Finding the pressure that gives B2SbP (P-4m2) a chosen c-axis lattice thermal conductivity at 300 K

This section searches for the pressure that gives B2SbP (P-4m2) a c-axis lattice thermal conductivity at 300 K of 166.6 W/(m K), within 3.0 W/(m K), using PET-OMat-S in UPET 0.3.1. The available settings are 0, 2, 4, 6 and 8 GPa. Calculations at any other setting cannot be requested.

A first run at 8 GPa yields 196.1 W/(m K). With the first result too high and the first setting already at the edge of the range, there is only one direction left to search. Running 6 GPa next gives 182.6 W/(m K). The linear estimate from the last two runs is about 3.6 GPa, so the next run is at 4 GPa, the nearest available setting. It gives 166.9 W/(m K). With that, the target is reached within the tolerance and the workflow stops.